Objective: a volume per atom of 35.3 Å³ ± 0.8 Å³ among 11 crystals of space group Cm. Method: SevenNet-0 in SevenNet, one candidate per run.

Candidates and their known mean atomic masses:

\begin{tabular}{lr}
\hline
candidate & mean atomic mass (u) \\
\hline
YSc4Ga2N7 & 36 \\
Al2CuAg & 56 \\
ZnIn4SnN6 & 61 \\
In6Sb2AsP3 & 92 \\
ZrHfTiNi3Sn3 & 94 \\
Zr2TiPb3O9 & 66 \\
Zn2SeS & 60 \\
MgMnS2 & 36 \\
Ga2SiGeO7 & 32 \\
Cd5HgTe5S & 119 \\
MgZnTe2 & 86 \\
\hline
\end{tabular}

In earlier results for crystals of space group Cm, mean atomic masses and volumes per atom mostly moved in the same direction: a higher mean atomic mass, a larger volume per atom. This trend guides the selection here.

The first candidate is ZrHfTiNi3Sn3. Its volume per atom comes out as 18.7 Å³. The value falls short of the target. Next is Cd5HgTe5S, which has a higher mean atomic mass (119 u). Result: 34.7 Å³. The search ends here with this crystal. Total: two runs.